We look for the biaxial strain in the (0001) plane at which AuPt (WC type) has a mean nearest-neighbour distance of 2.796 Å, within 0.003 Å, and run PET-OMAD-S calculations in UPET 0.3.1 to find it. For this question, the data set offers runs at 0, +0.75, +1.5 and +2.25 % and nowhere else.

The first run, at 0 %, gives 2.773 Å. The value so far is too low. Since stretching a crystal usually moves its atoms apart, the search moves to +1.5 %, which gives 2.815 Å. A linear estimate from the last two runs puts the target near +0.82 %. We run at +0.75 %, the closest setting available, and obtain 2.794 Å. The result is close enough to the target, and no further run is needed.